**AlN (wurtzite): adjusting biaxial strain in the (0001) plane to reach a given effective hole mass**

Using Quantum ESPRESSO at the PBEsol level, we searched for the biaxial strain in the (0001) plane giving AlN (wurtzite) an effective hole mass of 0.634 mₑ, within 0.004 mₑ. Only -2, 0, +1 and +2 % can be used as settings for the runs.

The first run, at 0 %, gives 0.656 mₑ. Too high, but a single run gives no direction, so we added a run at +2 %. It gives 0.636 mₑ. That meets the tolerance, and the search finishes after two runs.